**Control of mean nearest-neighbour distance in Cu2ZnSnSe4 (I-42m) by strain along [110] under uniaxial stress**

The task is to determine the strain along [110] under uniaxial stress at which the mean nearest-neighbour distance of Cu2ZnSnSe4 (I-42m) reaches 2.450 Å, within 0.001 Å. This is addressed by calculations with HSE06 in the unnamed code. Only the following settings can be evaluated: -2.4, -1.6, -0.8 and 0 %.

The first run, at 0 %, gives 2.456 Å. The value so far is too high. Since stretching a crystal usually moves its atoms apart, the next run uses -1.6 %, which gives 2.450 Å. This satisfies the tolerance, and the search is concluded.